## Selection by density from crystals that contain selenium

For 14 crystals that contain selenium I look for a density of 7.7 g/cm³, allowing 0.1 g/cm³. The density is calculated in VASP 6.6.1 with r2SCAN, one candidate after another. The mean atomic mass of each candidate is already known and is listed below.

```
candidate      structure  mean atomic mass (u)
LiSbSe2             P3m1                    72
Cu3AgP4Se4            Pm                    62
Mn5HgSe2S4          P3m1                    63
Cd8Te7Se            Pmm2                   117
Ca2MgSe3            Immm                    57
Hg5Te4Se           I-4m2                   159
Y2CuPSe2           I-4m2                    72
LiGaSe2           Pna2_1                    59
TlMo6Se8             R-3                    94
Cd4Hg2Te4SeS          C2                   123
AgSbTeSe             R3m                   109
Zn5SeS4               Cm                    53
Ba4Y2ScInSe10         Cm                    93
In2CdSe4          spinel                    94
```

In earlier results for crystals that contain selenium, crystals with a higher mean atomic mass mostly had a higher density. I rely on this when picking the next candidate.

I start with LiSbSe2 and obtain 4.1 g/cm³.

Since the result lies below the target, I choose a candidate with a higher mean atomic mass. It is Hg5Te4Se (159 u), and the result is 7.7 g/cm³.

This crystal meets the target of 7.7 g/cm³, so the search ends here.